Question: which of 10 films with (100) faces reaches an ionisation energy of 4.80 eV, within 0.10 eV? I answer it one calculation at a time, with r2SCAN in VASP 6.6.1. All structures had been relaxed with PBEsol first.

I start from the band gaps calculated earlier for each candidate.

\begin{tabular}{lrrr}
\hline
candidate & crystal structure & film & band gap (eV) \\
\hline
Sc2GeTe3Se(100) & Imm2 & 8.6 Å & 0.6 \\
Zn2GeSn2O8(100) & C2/m & 5.2 Å & 2.7 \\
SiGe(100) & I-4m2 & 7.8 Å, H-capped & 1.4 \\
ZrO2(100) & P4\_2/nmc & 14.3 Å & 4.0 \\
Pb2SeS(100) & P4/nmm & 4.3 Å & 1.9 \\
Al2Ga3Sb5(100) & Imm2 & 8.7 Å & 0.8 \\
WO3(100) & P4/ncc & 13.2 Å & 1.4 \\
MgZnHg3Te5(100) & Imm2 & 4.5 Å & 1.8 \\
Si3Sn(100) & Pmma & 5.9 Å, H-capped & 1.5 \\
SiGeSn(100) & C2/m & 12.4 Å, H-capped & 0.7 \\
\hline
\end{tabular}

Previous results for films with (100) faces link band gap and ionisation energy. Those with a larger band gap mostly have a higher ionisation energy, and I choose on that basis.

First candidate: MgZnHg3Te5(100). Result: 5.38 eV. The result is above the target, so the next pick has a smaller band gap. That is SiGe(100), with 1.4 eV, and it gives 4.72 eV. This crystal fits, which ends the search.